Goal: among 13 films that contain zinc, find one with a surface energy of 1.609 J/m² within 0.050 J/m². Each candidate is calculated in turn with PET-OMAD-S+D3(BJ) using UPET.

The mean nearest-neighbour distance of each candidate is known from earlier calculations, as listed below.

| candidate | crystal structure | film | mean nearest-neighbour distance (Å) |
|---|---|---|---|
| ZnCdTeSe(11-20) | P3m1 | 4.3 Å | 2.48 |
| ZnCdHgS3(010) | Imm2 | 5.9 Å | 2.38 |
| Zn3Hg2Te5(100) | I-4m2 | 8.8 Å | 2.63 |
| MgZnCd2S4(010) | Cm | 4.0 Å | 2.33 |
| Mg3Zn2HgO6(100) | C2 | 4.9 Å | 1.91 |
| MgZn3O4(010) | Cm | 6.6 Å | 1.90 |
| Zn2Cd2TeS3(11-20) | P3m1 | 8.1 Å | 2.37 |
| Ta2ZnO6(001) | C2 | 5.8 Å | 1.85 |
| ZnCdSeS(11-20) | R3m | 8.1 Å | 2.35 |
| ZnSiN2(11-20) | R3m | 4.6 Å | 1.74 |
| ZnBeTe2(110) | I-42d | 4.1 Å | 2.41 |
| ZnCd3HgTe5(010) | Cm | 9.1 Å | 2.69 |
| ZnCdSe2(11-20) | R3m | 4.1 Å | 2.42 |

For films that contain zinc, a larger mean nearest-neighbour distance has mostly gone with a lower surface energy in earlier results. The choice is guided by that. First up: MgZnCd2S4(010), with a surface energy of 0.599 J/m². With the value too low, ZnSiN2(11-20) is tried next for its smaller mean nearest-neighbour distance of 1.74 Å. Result: 1.899 J/m². Linear estimate: a mean nearest-neighbour distance near 1.87 Å. The closest remaining candidate is Ta2ZnO6(001) at 1.85 Å, which yields 1.634 J/m². With a result matching 1.609 J/m², this crystal is the one looked for. It took three runs.